# Finding a crystal with a set Fermi velocity among crystals that contain tungsten

This search asks which of 8 crystals that contain tungsten has a Fermi velocity of 4.5 ×10⁵ m/s, within 0.1 ×10⁵ m/s. We calculate the Fermi velocity with WC in FLEUR MaX-R8.1, one candidate at a time. All structures use geometries that r2SCAN relaxed beforehand. We already know the mean atomic mass of every candidate, as the following table shows.

```
candidate  structure  mean atomic mass (u)
NbWC2           Pmm2                 75.19
WGe2          I4/mmm                109.70
CoPtW2          Pmm2                155.42
WMo3            P2/m                117.92
TaWC2           Pmm2                 97.20
VWC2            Pmm2                 64.70
VW3             Cmmm                150.62
TaW2Mo          Pmmm                161.15
```

This trend holds for crystals that contain tungsten in earlier results: as the mean atomic mass gets higher, the Fermi velocity mostly gets higher. It guides which candidate comes next. First, we calculate NbWC2 and obtain 3.6 ×10⁵ m/s. The result falls short of the target. We pick TaWC2, with a higher mean atomic mass of 97.20 u, and obtain 3.6 ×10⁵ m/s. Too low, so we choose WMo3, whose mean atomic mass is higher at 117.92 u. Its result is 7.0 ×10⁵ m/s. From a straight line through the last two points, the target lies at a mean atomic mass near 102.68 u. The nearest remaining crystal, WGe2 at 109.70 u, returns 4.6 ×10⁵ m/s. That matches the target of 4.5 ×10⁵ m/s within the tolerance, and the search ends after four runs.